Finding the thickness of a hydrogen-capped film with (10-11) faces that gives C (R-3) the ionisation energy we want

The question here is at which thickness of a hydrogen-capped film with (10-11) faces the ionisation energy of C (R-3) reaches 4.08 eV, within 0.04 eV. We'll answer it with r2SCAN calculations in VASP. Keep in mind that the choices are 3.9, 7.1, 10.2 and 13.4 Å. We can't do a run at any other setting.

The first run, at 3.9 Å, gives 4.79 eV.

Too high on the first try, and that was at the end of the range, so there is nothing further in that direction. We go to 10.2 Å, which comes out at 4.10 eV. This result meets the target within the tolerance, and with two runs made, we're finished.